Out of 9 crystals that contain hydrogen, one with a minimum direct gap of 3.150 eV is wanted, within 0.080 eV. The minimum direct gap of each candidate is calculated separately, with rSCAN in Quantum ESPRESSO. The structures used here come from an earlier relaxation with PBEsol.

The table below lists the mean atomic mass of each candidate, which is already known.

```json
[
  {"candidate": "LiH (P6_3/mmc)", "mean atomic mass (u)": 4},
  {"candidate": "RbH (rock salt)", "mean atomic mass (u)": 43},
  {"candidate": "CuH (wurtzite)", "mean atomic mass (u)": 32},
  {"candidate": "Ca2PH (P3m1)", "mean atomic mass (u)": 28},
  {"candidate": "AgH (wurtzite)", "mean atomic mass (u)": 54},
  {"candidate": "Sr2PH (P3m1)", "mean atomic mass (u)": 52},
  {"candidate": "CsH (rock salt)", "mean atomic mass (u)": 67},
  {"candidate": "LiAlH4 (P-43m)", "mean atomic mass (u)": 6},
  {"candidate": "KH (rock salt)", "mean atomic mass (u)": 20}
]
```

In earlier results for crystals that contain hydrogen, the mean atomic mass and the minimum direct gap mostly move in opposite directions, so that a higher mean atomic mass tends to mean a smaller minimum direct gap. The candidates are picked with this in mind. First, CsH is calculated, giving 2.521 eV. This is too low, so the next candidate has a lower mean atomic mass: AgH, whose mean atomic mass is 54 u. It gives 2.444 eV. Against expectation, AgH lies further from the target. The mean atomic mass alone does not decide the outcome, so the search goes on. Since the value is too low, the next choice is RbH, with a lower mean atomic mass of 43 u. The result is 3.202 eV. This crystal meets the requirement, and the search ends here.